What we want is the biaxial strain in the (010) plane at which ZrTiPb2O6 (Pmm2) has a density of 7.42 g/cm³, give or take 0.01 g/cm³. To find it, we run PBE calculations in VASP. Our options for the calculation are -1, 0, +1 and +2 %. Any answer has to be one of these.

We start at 0 % and get 7.52 g/cm³.

We are too high at this point. The physics helps here: stretching a crystal usually lowers its density. So we move to +2 %, and that gives 7.33 g/cm³.

Put a straight line through the last two results and it crosses the target around +1.1 %. The closest setting on offer is +1 %, which gives 7.42 g/cm³.

So we are within the tolerance of the target and can stop here.